Adjusting biaxial strain in the (0001) plane to reach a chosen density in YFe3 (R-3m)

Task: set the biaxial strain in the (0001) plane so that the density of YFe3 (R-3m) is 7.09 g/cm³, within 0.01 g/cm³. Method: SevenNet-l3i5. Program: SevenNet. The available settings are -2.4, -1.6, -0.8 and 0 %. No other setting can be run.

Run 1 is at 0 %. It gives 6.91 g/cm³. Result so far: too low. From physics, stretching a crystal usually lowers its density. The search therefore continues with −1.6 %, which gives 7.03 g/cm³. From the last two runs, a straight line puts the target at about −2.40 %. At −2.4 %, the closest setting, the run gives 7.09 g/cm³. This matches 7.09 g/cm³ within the tolerance. The search stops after three runs.

The table gives every run in sequence.

| strain (%) | density (g/cm³) |
|---|---|
| 0 | 6.91 |
| −1.6 | 7.03 |
| −2.4 | 7.09 |